Among 10 crystals with the half-Heusler structure, which one reaches a net spin moment per atom of 1.27 μB, within 0.04 μB? Calculations with PBE in FLEUR MaX-R8.1 go through them one at a time.

For every candidate, earlier calculations provide the density of states near the Fermi level, listed below.

```
candidate  DOS within 0.2 eV of the Fermi level (states/eV per atom)
HfCoSi                                                         1.364
MnAuSn                                                         0.286
MnAuSi                                                         0.210
HfVSi                                                          1.208
MnPtAs                                                         0.285
MnPtSn                                                         0.649
MnAuSb                                                         0.474
PdMoSi                                                         0.744
MnPtSb                                                         0.308
VNiSi                                                          1.335
```

Among crystals with the half-Heusler structure, a higher density of states near the Fermi level has mostly gone with a smaller net spin moment per atom in earlier results. That is used here to pick candidates. The first candidate is MnPtSb, with a net spin moment per atom of 1.35 μB. The result is above the target. Moving to a higher density of states near the Fermi level, we try MnAuSb (0.474 states/eV per atom), which gives 1.55 μB. The value for MnAuSb drifted away from the target despite its density of states near the Fermi level. So density of states near the Fermi level is not all that matters, and the search carries on. Since the value is too high, a crystal with a higher density of states near the Fermi level is chosen next. This is PdMoSi, with 0.744 states/eV per atom, and it gives 0.63 μB. A linear estimate from the last two results points to a density of states near the Fermi level of about 0.556 states/eV per atom. The closest remaining candidate is MnPtSn (0.649 states/eV per atom), which gives 1.25 μB. This is the crystal we were looking for, found after four runs.